The task is to find, among 15 crystals that contain strontium, one whose band gap is 1.51 eV to within 0.06 eV. Each candidate is calculated in turn with PBEsol+U in Quantum ESPRESSO. Keep in mind that the structures were not relaxed with the same method: the relaxation was done with PBEsol.

To guide the search we use the mean atomic mass, already known for each candidate and listed below.

| candidate | mean atomic mass (u) |
|---|---|
| BaSrVGaO6 (F-43m) | 44.16 |
| Sr2TiO4 (I4/mmm) | 41.01 |
| Sr2ZrTiO6 (P4/mmm) | 41.03 |
| SrHfTiPbO6 (Pmm2) | 61.72 |
| SrTi2SnO6 (P4/mmm) | 39.81 |
| Sr2HfTiO6 (I4/m) | 49.76 |
| Sr2VGaO6 (Fm-3m) | 39.19 |
| Sr2ZrTiO6 (I4/m) | 41.03 |
| Sr4ZrHf2TiO12 (P4/m) | 51.93 |
| BaSrTi2O6 (R3m) | 41.67 |
| BaSrTi2O6 (Fm-3m) | 41.67 |
| Sr3VMnO8 (R3m) | 38.21 |
| Sr2ZrHfO6 (P4/mbm) | 54.09 |
| BaSrTi2O6 (I4mm) | 41.67 |
| SrTiO3 (R3m) | 36.70 |

The search is guided by a trend seen in earlier results for crystals that contain strontium, where a higher mean atomic mass mostly goes with a larger band gap.

We begin with Sr3VMnO8, which gives 1.39 eV. That is too low, so we turn to a crystal with a higher mean atomic mass: Sr2VGaO6, with 39.19 u. It gives 1.49 eV. This crystal meets the target of 1.51 eV within the tolerance, so it is the one we were looking for. The search took two runs.